Finding the biaxial strain in the (001) plane that gives Pb5Te3Se2 (C2/m) the wanted density

Using PBEsol in VASP, we looked for the biaxial strain in the (001) plane at which the density of Pb5Te3Se2 (C2/m) comes to 8.39 g/cm³, allowing a deviation of 0.01 g/cm³. The available runs are restricted to -1, -0.5, 0, +0.5 and +1 %, and intermediate settings were not computed.

A first calculation at 0 % yields 8.33 g/cm³. It is known that stretching a crystal usually lowers its density. As the value so far is too low, the search turned to −0.5 %, where the result was 8.39 g/cm³. That is close enough to the target, 8.39 g/cm³, and the search stops here after two runs.